For AlNi2Cu3 (Pm), we look for the biaxial strain in the (001) plane that gives a mean nearest-neighbour distance of 2.5491 Å within 0.0030 Å. Each run is a calculation with EAM in LAMMPS 22 Jul 2025. Each run must use one of the following settings: -2.4, -1.2, 0, +1.2 and +2.4 %.

Starting at −2.4 %, the value comes out as 2.5002 Å. Because the current value is too low and stretching a crystal usually moves its atoms apart, the setting is moved accordingly. The run at −1.2 % gives 2.5269 Å. From the last two runs, a linear estimate gives about −0.2 %. The next run is made at 0 %, the setting closest to it, with the result 2.5401 Å. The last two runs suggest, by a linear estimate, a setting of about +0.8 %. The closest one available is +1.2 %, and it yields 2.5500 Å. Since this is within the tolerance, the search is complete.